Which biaxial strain in the (11-20) plane brings the minimum direct gap of CdSnO3 (R32) to 0.497 eV, give or take 0.010 eV? The calculations below, done with PBE in GPAW 26.7.0, settle it. As for the grid, it covers -3, -1.5, 0, +1.5 and +3 % and nothing in between, since no other settings could be run.

The first run, at +3 %, gives 0.427 eV. With the first run at the end of the range already too low, the search could only move one way. Running 0 % gave 0.607 eV.

Drawing a straight line through the last two points puts the target near +1.8 %. At +1.5 %, the closest setting available, the result is 0.501 eV. That matches 0.497 eV within tolerance, so the search is done.